Searching crystals that contain titanium for a target formation energy

We look among 11 crystals that contain titanium for one with a formation energy of -2.3266 eV/atom, to within 0.1000 eV/atom. Each candidate is calculated separately with r2SCAN+rVV10 in the unnamed code.

For each candidate we already have the volume per atom from previous calculations, as listed here:

| candidate | volume per atom (Å³) |
|---|---|
| HfTiPb2O6 (P4mm) | 13.4 |
| ZrTiPb2O6 (Pmm2) | 13.6 |
| Ti2MnSe2S4 (P3m1) | 19.9 |
| ZrTiCo2Bi2 (P-4m2) | 18.6 |
| TiFeCl6 (R3) | 22.8 |
| ZrTiCo2Sb2 (P-4m2) | 17.5 |
| Ba2SrTi3O9 (P-3m1) | 12.4 |
| TiO2 (I4_1/amd) | 11.3 |
| Ti5V (P-62m) | 16.5 |
| HfTi2GeSe8 (Pmm2) | 24.4 |
| Ca2ZrTiO6 (I4/m) | 12.1 |

In earlier results for crystals that contain titanium, candidates with a larger volume per atom mostly showed a higher formation energy. That trend guides the selection here. First up is HfTiPb2O6, with a calculated formation energy of -2.7086 eV/atom. The result falls short, so we pick ZrTiPb2O6, with a larger volume per atom of 13.6 Å³. Its result is -2.6746 eV/atom. Too low. We move to a crystal with a larger volume per atom, namely Ti5V (16.5 Å³), which gives 0.0781 eV/atom. The search ends without a result. Its guiding rule points to a volume per atom in the range 13.6 Å³ to 16.5 Å³, but the list of untried candidates contains nothing in that range. For reference, the closest value obtained was -2.6746 eV/atom, for ZrTiPb2O6.